Among 13 crystals that contain cadmium, the workflow seeks one with a maximum zone-centre phonon frequency without LO shift within 10.0 cm⁻¹ of 493.0 cm⁻¹, calculating the maximum zone-centre phonon frequency without LO shift with PBE in VASP 6.6.1 for one candidate at a time.

Each candidate's bulk modulus, as obtained in earlier calculations, is given here.

```
candidate     structure  bulk modulus (GPa)
CsCdI2Cl           Pmmm                  18
CdAl2O4          spinel                 174
CdNi3C            Pm-3m                 185
CdSn2S3           P-3m1                  60
BaCd2P2           P-3m1                  51
Zn3CdSe4           P3m1                  53
ZnCd3N            Pm-3m                  60
Zn6BeCdS8         P-42m                  70
CdS         zinc blende                  54
CdS            wurtzite                  54
BeCdSi2P4           I-4                  83
MgCd2HgSe4         Pmm2                  44
Cd2TeS            P-4m2                  43
```

Earlier results for crystals that contain cadmium indicate that those with a higher bulk modulus mostly have a higher maximum zone-centre phonon frequency without LO shift, and the search uses this.

CdNi3C comes first and gives 507.3 cm⁻¹.

Next, with a lower bulk modulus: CdAl2O4 (174 GPa), giving 747.5 cm⁻¹.

For CdAl2O4, the result moved the wrong way despite its bulk modulus, so the rule of thumb is not exact. The search goes on. Since the value is too high, the next candidate is BeCdSi2P4, whose bulk modulus is lower (83 GPa). Result: 510.1 cm⁻¹.

A straight line through the last two results puts the target at a bulk modulus of about 76 GPa. Of the remaining candidates, Zn6BeCdS8 comes nearest (70 GPa) and gives 498.1 cm⁻¹.

This is the crystal being looked for. The search ends after four runs.